**Mean nearest-neighbour distance of ZrAg (P4/nmm) as a function of pressure, and where it meets the target**

For ZrAg (P4/nmm), the aim is to find the pressure at which the mean nearest-neighbour distance becomes 2.8165 Å, within 0.0040 Å. This was done with PBEsol, using the unnamed plane-wave code. I should say that runs are possible at 0, 3, 6, 9 and 12 GPa and at nothing in between.

At 0 GPa, the first calculation gave 2.8786 Å.

The value so far is too high. Since pressure usually brings the atoms closer together, the next setting belongs on the side that corrects this, so I tried 6 GPa, which gives 2.8364 Å.

The linear estimate from the two latest runs is about 8.8 GPa. At 9 GPa, the nearest setting available, the result was 2.8183 Å.

That meets the target within the tolerance, so there was no need to go further. In all, the search used three runs.

The table below lists every run from the steps above, in the order they were done.

```
pressure (GPa)  mean nearest-neighbour distance (Å)
0                                            2.8786
6                                            2.8364
9                                            2.8183
```